### Screening crystals of space group Pm that contain silicon by volume per atom

The aim is a crystal with a volume per atom of 15.01 Å³, within 0.30 Å³, chosen from 13 crystals of space group Pm that contain silicon. Candidates are calculated one by one with PET-OMAD-S in UPET.

For every candidate the mean atomic mass is known in advance, as the following table shows.

\begin{tabular}{lr}
\hline
candidate & mean atomic mass (u) \\
\hline
Si3GeSn4 & 79 \\
Si2GeN4 & 26 \\
ScVSiGe & 49 \\
Ni8Si3Ge & 52 \\
PdPt2IrSi4 & 100 \\
HfSi2GeO8 & 36 \\
HfTiSi4N8 & 32 \\
Si5Ge4SnC2 & 48 \\
Li6WSiO8 & 24 \\
ZrNbRu2Si2 & 74 \\
Li6CrSiO8 & 16 \\
Si8GeC7 & 24 \\
TiPt3Si3Ge & 99 \\
\hline
\end{tabular}

Within crystals of space group Pm that contain silicon, earlier results point to a trend: the mean atomic mass and the volume per atom mostly increase together. I choose the next candidate with this in mind.

I start with HfTiSi4N8, whose volume per atom comes out at 11.82 Å³. Too low, then. I move to Ni8Si3Ge, whose mean atomic mass is higher at 52 u, and get 10.84 Å³. Contrary to what the rule of thumb suggests, Ni8Si3Ge is further from the target than before. The mean atomic mass alone does not settle the matter, so I go on. Since the value lies below the target, I choose a crystal with a higher mean atomic mass. This is Si3GeSn4 (79 u), which gives 27.15 Å³. Since the value lies above the target, I choose a crystal with a lower mean atomic mass. This is ZrNbRu2Si2 (74 u), which gives 15.01 Å³. That meets the target 15.01 Å³ within the tolerance, so the search ends with this crystal.